# Searching crystals that contain zirconium for a wanted effective hole mass

Which of 15 crystals that contain zirconium has an effective hole mass of 0.699 mₑ, within 0.080 mₑ? The effective hole mass was calculated with PBEsol in VASP, one candidate at a time. Previous calculations already provide the band gap for all candidates. They are collected in the table.

| candidate | structure | band gap (eV) |
|---|---|---|
| ZrGeSn2O8 | Pm | 1.4 |
| ZrSnSe2S2 | P-4 | 1.0 |
| Zr3TiPd4Sn4 | P-43m | 0.5 |
| Sr2ZrPbO6 | Fm-3m | 2.7 |
| Zr4Ti3SnO16 | Pmm2 | 1.9 |
| SrSc2ZrO6 | I-42m | 2.8 |
| Zr2HfTiO8 | Cmm2 | 2.6 |
| Zr2HfTiO8 | I-42m | 3.4 |
| ZrHfPb2Se6 | Cm | 0.8 |
| ZrHf3Ni4Sn4 | P-43m | 0.4 |
| La4Zr3O12 | R-3 | 3.9 |
| ZrHfTi2O8 | I-4m2 | 3.5 |
| ZrHfTiO6 | P3m1 | 1.9 |
| SrCaZrSnO6 | P4/mmm | 2.1 |
| ZrPCl | P-4m2 | 0.4 |

For crystals that contain zirconium, previous calculations suggest a simple rule: where the band gap is larger, the effective hole mass is mostly larger. The next candidate is picked accordingly.

First in line is ZrHf3Ni4Sn4. Its effective hole mass is 0.570 mₑ. The result lies below the target. We therefore moved to a larger band gap and tried Zr3TiPd4Sn4 (0.5 eV), which gives 0.666 mₑ. This crystal meets the target of 0.699 mₑ and is the one we wanted. The search took two runs.